## Locating a target minimum optical phonon frequency among crystals that contain aluminium

Which of 11 crystals that contain aluminium has a minimum optical phonon frequency of 53.52 cm⁻¹, within 4.00 cm⁻¹, was determined by calculating the minimum optical phonon frequency of the candidates one by one with PBEsol in the unnamed code. The following table lists the candidates together with their bulk modulus, taken from earlier calculations.

<table>
<tr><th>candidate</th><th>structure</th><th>bulk modulus (GPa)</th></tr>
<tr><td>SrMg2AlIn</td><td>I4mm</td><td>40</td></tr>
<tr><td>TiAl2Mo3C2</td><td>P3m1</td><td>192</td></tr>
<tr><td>AlCuO2</td><td>P6_3/mmc</td><td>182</td></tr>
<tr><td>Ga3AlN4</td><td>R-3m</td><td>240</td></tr>
<tr><td>Ti2AlPt</td><td>P3m1</td><td>149</td></tr>
<tr><td>TiAlWMo</td><td>F-43m</td><td>205</td></tr>
<tr><td>Al4SbAs3</td><td>Cm</td><td>66</td></tr>
<tr><td>Al3NiCuRu</td><td>P3m1</td><td>172</td></tr>
<tr><td>Al2BiP</td><td>P3m1</td><td>56</td></tr>
<tr><td>Al6Sb2AsP3</td><td>P3m1</td><td>70</td></tr>
<tr><td>AlB4As2P3</td><td>R3m</td><td>128</td></tr>
</table>

The choice of the next candidate was based on earlier results for crystals that contain aluminium, according to which a higher bulk modulus is mostly accompanied by a higher minimum optical phonon frequency. A value of 75.05 cm⁻¹ was obtained for the first candidate, AlCuO2. This result is too high, so a crystal with a lower bulk modulus was chosen next: AlB4As2P3, whose bulk modulus is 128 GPa. It gave 84.85 cm⁻¹. The result for AlB4As2P3 moved away from the target, contrary to the rule of thumb, which indicates that the bulk modulus is not the only factor. The search was nevertheless continued. Since the value exceeded the target, Al4SbAs3, with a lower bulk modulus of 66 GPa, was calculated next, yielding 55.97 cm⁻¹. A value of 55.97 cm⁻¹ was found for Al4SbAs3, which meets the target. The search thus required three runs.